To find the pressure that gives FePt (P4/mmm) a density of 15.987 g/cm³ (within 0.060 g/cm³), I ran a series of MEAM calculations in LAMMPS 22 Jul 2025. Runs can be set up at 0, 5, 10 and 20 GPa, but not at any setting other than these.

A first run at 0 GPa comes out at 15.621 g/cm³.

Here it helps to recall that pressure raises the density. The value is currently too low, so the next run uses 5 GPa and gives 15.956 g/cm³.

That is within the tolerance, so 5 GPa is the answer, with a value of 15.956 g/cm³. The search took two runs.